# Searching crystals that contain lanthanum for a target formation energy

We seek a crystal among 13 crystals that contain lanthanum with a formation energy of −2.914 eV/atom, within 0.100 eV/atom. The formation energy is computed for one candidate at a time. The calculations use PBEsol in Quantum ESPRESSO 7.5. The mean nearest-neighbour distances below are taken from earlier calculations, one per candidate.

| candidate | mean nearest-neighbour distance (Å) |
|---|---|
| LaAl2 (cubic Laves) | 3.013 |
| RbLaSi2O6 (P4/mmm) | 1.980 |
| LaInO3 (Pnma) | 2.201 |
| LaScAl2O6 (R32) | 1.960 |
| KLaZrSnO6 (I-4) | 2.173 |
| La6ZnAlC2 (P4/mmm) | 2.773 |
| LaYO3 (C2/m) | 2.288 |
| K3La2YTe6 (C2/m) | 3.200 |
| LaAlPbO4 (I4mm) | 2.092 |
| KLaC2O6 (Pmn2_1) | 1.549 |
| KLaHf2O6 (I-42m) | 2.179 |
| La6AlSn (P4/mmm) | 3.459 |
| Li2LaYCu4P4 (P-3m1) | 2.460 |

Among crystals that contain lanthanum, a larger mean nearest-neighbour distance mostly goes with a higher formation energy. Earlier results show this. We use it to pick the next candidate.

The search begins with LaAl2. It gives −0.507 eV/atom.

The value is too high. We choose LaScAl2O6, whose mean nearest-neighbour distance is smaller, at 1.960 Å. It returns −3.297 eV/atom.

Draw a straight line through the last two points. It meets the target near a mean nearest-neighbour distance of 2.105 Å. LaAlPbO4 is closest, at 2.092 Å, and yields −2.656 eV/atom.

A straight line through the last two results puts the target at a mean nearest-neighbour distance of about 2.039 Å. Among those left, RbLaSi2O6 comes nearest, at 1.980 Å. It gives −2.670 eV/atom.

Final step: no candidate qualifies. The results so far call for a mean nearest-neighbour distance between 1.960 Å and 1.980 Å. The search rule points to the same range. None of the candidates not yet tried lies there. Of all four runs, the closest result was −2.670 eV/atom, for RbLaSi2O6.